For MnFe2Ni3 (Pmma), we look for the strain along [001] under uniaxial stress that brings the volume per atom to 11.63 Å³, within 0.01 Å³. Each setting is calculated with MEAM, using LAMMPS. Possible runs are restricted to the settings -1.5, -0.75, 0, +0.75 and +1.5 %.

Starting at 0 %, the value comes out as 11.57 Å³. The value so far is too low. Since stretching a crystal usually gives it more volume, the next setting should lie on the side that corrects this, so the next run uses +1.5 %. It gives 11.63 Å³. This is within the tolerance, so the search stops here.